Search among crystals of space group P-3m1 for a target transverse speed of sound

To identify which of 10 crystals of space group P-3m1 had a transverse speed of sound of 3.387 km/s within 0.100 km/s, the candidates were calculated individually with PBE in the unnamed plane-wave code. Previously calculated values of the mean nearest-neighbour distance for the candidates were as follows.

```
candidate   mean nearest-neighbour distance (Å)
CsScMo2O8                                  1.93
AgPtSn2                                    2.79
ScGaAu2S4                                  2.36
ZrTaN2                                     2.25
Eu3Te2S                                    3.12
Pb3Te2S                                    3.16
Sc2VN3                                     2.16
GaInCu2O4                                  1.92
YAlInN3                                    2.26
Ba2SrTi3O9                                 2.16
```

For crystals of space group P-3m1, previous results indicated that the mean nearest-neighbour distance and the transverse speed of sound mostly moved in opposite directions, those with a larger mean nearest-neighbour distance having a lower transverse speed of sound. This informed the selection.

The search began with Ba2SrTi3O9, which gave a transverse speed of sound of 4.336 km/s.

To lower the result, a candidate with a larger mean nearest-neighbour distance was selected, namely YAlInN3 (2.26 Å). It gave 3.631 km/s.

Being too high, the result led to the choice of AgPtSn2, a crystal with a larger mean nearest-neighbour distance of 2.79 Å, which yielded 1.512 km/s.

A linear estimate based on the last two results gave a mean nearest-neighbour distance of about 2.32 Å. The candidate ScGaAu2S4, with 2.36 Å, was closest and resulted in 1.859 km/s.

The search ended without a match. The results so far, together with the rule that guided the search, placed the mean nearest-neighbour distance of the wanted crystal between 2.26 Å and 2.36 Å, but none of the untried candidates had a mean nearest-neighbour distance in that range. The closest result was that of YAlInN3, at 3.631 km/s.